Finding the pressure at which WGeO5 (I4mm) has the required lattice parameter a

PBEsol calculations in ABINIT 10.8.3 are used to find at which pressure the lattice parameter a of WGeO5 (I4mm) equals 5.0285 Å, within 0.0010 Å. The accessible settings are limited to 0, 1.5, 3, 4.5 and 6 GPa, and no intermediate values can be run.

A first run at 0 GPa yields 5.0518 Å. Physically, pressure usually shortens the lattice parameters. The value so far being too high, the next run uses 3 GPa and produces 5.0359 Å. A straight line through the last two runs reaches the target at about 4.4 GPa. The nearest available setting is 4.5 GPa, which gives 5.0291 Å. The search is complete, since this value is within the tolerance.

Below, each run described above appears in the sequence in which it was performed.

```
pressure (GPa)   a (Å)
0               5.0518
3               5.0359
4.5             5.0291
```